Adjusting pressure to set the lattice parameter a of Mn3Al6CoCu2 (P4/mmm)

Calculations with PBEsol in GPAW were used to find the pressure that brings the lattice parameter a of Mn3Al6CoCu2 (P4/mmm) to 2.7937 Å within 0.0030 Å. Within this data set, the setting takes the values 0, 5, 10 and 20 GPa only.

The search starts at 0 GPa, with a result of 2.8044 Å. The result is too high. The side of the next step is fixed by the fact that pressure usually shortens the lattice parameters, and the run at 10 GPa gave 2.7761 Å. The last two results, connected by a straight line, meet the target at about 3.8 GPa. At 5 GPa, the closest available setting, the result is 2.7923 Å. This meets the target within the tolerance, so the search terminates.